Searching crystals of space group Pnma that contain boron for a chosen formation energy

We search 12 crystals of space group Pnma that contain boron for one with a formation energy of 0.10 eV/atom, within 0.02 eV/atom. One candidate at a time is calculated with PBE in VASP.

Earlier calculations give the volume per atom of each candidate, as listed below.

| candidate | volume per atom (Å³) |
|---|---|
| TmMnB2 | 12.40 |
| FeWB | 10.45 |
| Fe2NiB | 9.69 |
| DyErMnB2 | 17.13 |
| BaFe4B | 14.59 |
| PrVB2 | 15.49 |
| TbDyVB2 | 18.48 |
| CoWB | 10.28 |
| CoReB | 9.99 |
| CoB | 7.73 |
| V2CrB | 10.98 |
| NdNiB2 | 12.69 |

To decide which candidate to try, we use what is known about crystals of space group Pnma that contain boron. Earlier results show that those with a larger volume per atom mostly have a higher formation energy. Candidate 1 is CoReB, with a calculated formation energy of -0.27 eV/atom. The result is below the target. The next choice is a crystal with a larger volume per atom: PrVB2, at 15.49 Å³. It gives -0.04 eV/atom. The value is short of the target, so a crystal with a larger volume per atom comes next. For DyErMnB2, with 17.13 Å³, the result is -0.09 eV/atom. Here the rule of thumb fails. The result for DyErMnB2 moved away from the target, so the volume per atom is not the whole story. We keep searching. To raise the result, we choose a larger volume per atom. The candidate TbDyVB2 (18.48 Å³) gives 0.10 eV/atom. This matches the target of 0.10 eV/atom within the tolerance, so this crystal is the one we are looking for.